# Which of the crystals that contain cadmium has the wanted formation energy?

Our aim was to find a candidate among 10 crystals that contain cadmium with a formation energy within 0.03 eV/atom of −1.20 eV/atom. The calculations were done one crystal at a time in VASP with TPSS.

For each candidate, the mean nearest-neighbour distance is known from previous calculations:

```
candidate          mean nearest-neighbour distance (Å)
BaCdPt (P-6m2)                                   2.998
Cd2SnPb2Te5 (R3m)                                3.125
Cd2GeSn2O8 (C2/m)                                2.015
Cd2SeS (P3m1)                                    2.601
Mg3CdSe2S2 (Pm)                                  2.517
CdTe (wurtzite)                                  2.862
Cd2SeS (P4/mmm)                                  2.801
MgCdTeS (R3m)                                    2.625
LiGaCdPt (F-43m)                                 2.741
Cd4HgS5 (I-4m2)                                  2.574
```

To pick candidates, we used a trend from earlier results for crystals that contain cadmium. There, a larger mean nearest-neighbour distance mostly comes with a higher formation energy. First we calculated Cd2SeS (P4/mmm): −0.51 eV/atom. This is too high, so next we tried a crystal with a smaller mean nearest-neighbour distance: Cd2GeSn2O8, whose mean nearest-neighbour distance is 2.015 Å. It gives −1.46 eV/atom. This is lower than we want, so we went to Mg3CdSe2S2, whose mean nearest-neighbour distance of 2.517 Å is larger. We get −1.21 eV/atom. This matches −1.20 eV/atom within the tolerance, so the search is over.